The question is at which share of Nb replaced by Ta the formation energy of LiNbGeO5 (Pnma) reaches -2.247 eV/atom, within 0.004 eV/atom. It is answered by PBE calculations in Quantum ESPRESSO. No settings other than 0, 25, 50, 75 and 100 % are accessible for the runs.

The search is started at 50 %, where -2.268 eV/atom results. The value is too low. Since the direction is not yet known, 25 % is tried next, and -2.246 eV/atom is obtained. This result is accepted, as it falls within the tolerance of the target. The search required two runs.